To find the pressure at which PbTiO3 (P4mm) had a band gap of 1.52 eV, within 0.01 eV, a series of PBEsol calculations was run in VASP. The calculations were restricted to the settings 0, 2.5, 5, 7.5 and 10 GPa, and no other values were accessible.

The first run, at 0 GPa, gave 1.65 eV. At the outermost setting the value was too high. This left the settings on one side only, and of these 5 GPa was taken next. It gave 1.55 eV. A linear estimate from the last two runs put the target at about 6.5 GPa, so the next run was made at the nearest available setting, 7.5 GPa. It gave 1.52 eV. That value was close enough to 1.52 eV, and no further runs were made. In total the search took three runs.